Question: which of the 14 crystals of space group Cm reaches a mean nearest-neighbour distance of 2.109 Å, within 0.030 Å? It is answered by calculating one candidate at a time with PBEsol in VASP.

Each candidate's mean atomic mass is listed here:

| candidate | mean atomic mass (u) |
|---|---|
| MgZn2CdSe3S | 67.06 |
| Ge2BiSbTe4Se | 118.37 |
| HfSiN2O | 50.12 |
| Li3AlGaInO6 | 27.36 |
| Hf3Ti3N4O6 | 51.94 |
| ZrHfTi4N6 | 45.44 |
| GaIn4As2P3 | 77.18 |
| Ga3In3As2N4 | 63.29 |
| Zn3CdO4 | 46.57 |
| Hf2Si3GeN8 | 44.71 |
| MgZnCd2S4 | 55.34 |
| Ta3NbN4O4 | 62.98 |
| Zr2HfNbO8 | 48.49 |
| ZrSnPb2Se6 | 109.82 |

To choose the next candidate, use the trend seen earlier for crystals of space group Cm: those with a higher mean atomic mass mostly have a larger mean nearest-neighbour distance. For Ge2BiSbTe4Se, the first candidate, the calculation gives 2.805 Å. Above the target: a lower mean atomic mass is needed, and Ta3NbN4O4, at 62.98 u, gives 1.945 Å. A straight line through the last two results puts the target at a mean atomic mass of about 73.54 u. Of the crystals left, GaIn4As2P3 comes nearest (77.18 u) and gives 2.527 Å. Drawing a straight line through the last two results gives a mean atomic mass of about 66.98 u for the target. Next, then, is MgZn2CdSe3S (67.06 u), with 2.427 Å. Too high. Next is Ga3In3As2N4, chosen for its lower mean atomic mass of 63.29 u, and it gives 2.099 Å. This is the crystal that was looked for, so the search ends here.